## Searching crystals that contain gallium for a wanted mean nearest-neighbour distance

The question was which of these 13 crystals that contain gallium has a mean nearest-neighbour distance of 2.477 Å, give or take 0.020 Å. I ran the candidates one by one with rVV10 in the unnamed code. Each candidate's mean atomic mass was already available:

| candidate | structure | mean atomic mass (u) |
|---|---|---|
| Ga2SeS | Cm | 63 |
| Ga2Se3S2 | Cm | 63 |
| GaS | R3m | 51 |
| GaInS3 | Cmc2_1 | 56 |
| Ga4SeS3 | Cm | 57 |
| Ga2IN | P-6m2 | 70 |
| AlGaO3 | Cmc2_1 | 29 |
| GaInAsN | R3m | 68 |
| AlGa2BP4 | Pmm2 | 38 |
| ScGaGe2Se5 | P3m1 | 73 |
| YGaGe2Se5 | P3m1 | 78 |
| Ga2TeSe | Pm | 87 |
| AlGa2BAs4 | Pmm2 | 60 |

For crystals that contain gallium, earlier results show a clear trend. A higher mean atomic mass usually means a larger mean nearest-neighbour distance. So I picked candidates with that in mind. First up was GaInAsN. The result was 2.183 Å. Too low. Next was Ga2TeSe, with a higher mean atomic mass of 87 u. The result was 2.543 Å. From the last two results, a linear estimate suggests a mean atomic mass of about 84 u. So I ran YGaGe2Se5, whose mean atomic mass of 78 u is closest. That gave 2.757 Å. That didn't follow the rule. The result for YGaGe2Se5 moved away from the target, so more than mean atomic mass matters here. I kept going. Since the value is above the target, Ga2IN is chosen next for its lower mean atomic mass of 70 u. It yields 2.467 Å. That matches 2.477 Å within the tolerance. This is the one. It took four runs.